## The band gap of crystals of space group Cm that contain phosphorus: a search for a set value

We look for a band gap of 0.43 eV, within 0.06 eV, among 13 crystals of space group Cm that contain phosphorus. Each candidate is calculated separately. The method is PBE, the program GPAW. The crystal structures were relaxed beforehand with PBEsol.

We start from the mean atomic mass, which is known for all candidates:

| candidate | mean atomic mass (u) |
|---|---|
| In7SbAs2P4 | 85.66 |
| In4Sb3P | 106.94 |
| Al3InB2P6 | 33.60 |
| GaIn5As5P | 87.45 |
| Al3GaBi2SbP | 90.17 |
| WMoAs2P2 | 81.93 |
| AlGa5As2P4 | 54.11 |
| Ga3Sb3As4P2 | 78.01 |
| Ga5As3P2 | 63.53 |
| Ga7SbAs2P4 | 63.11 |
| Ga3SbAsP | 72.80 |
| Al7SbAs2P4 | 41.74 |
| Al2GaInP4 | 45.30 |

We choose the next candidate with a rule from earlier results. For crystals of space group Cm that contain phosphorus, the band gap is mostly smaller when the mean atomic mass is higher. The first candidate is GaIn5As5P. Its band gap comes out as 0.00 eV. This is too low. So we pick a crystal with a lower mean atomic mass: Ga3SbAsP, with 72.80 u. It gives 0.45 eV. With this crystal the search is complete.